**Determination of the biaxial strain in the (100) plane at which HfSnO4 (Pmma) attains a prescribed volume per atom**

Calculations with r2SCAN+D3(BJ)-ATM, performed with the unnamed code, are used to establish at which biaxial strain in the (100) plane the volume per atom of HfSnO4 (Pmma) comes to 19.450 Å³ within 0.060 Å³. The settings open to calculation are restricted to -4.5, -3, -1.5 and 0 %.

A value of 20.248 Å³ results from the first run, at 0 %.

Because the current result is too high and stretching a crystal usually gives it more volume, the search proceeds to -3 %. The value found there is 19.460 Å³.

The target of 19.450 Å³ is reached at -3 %, where 19.460 Å³ is found, and the search is concluded after two runs.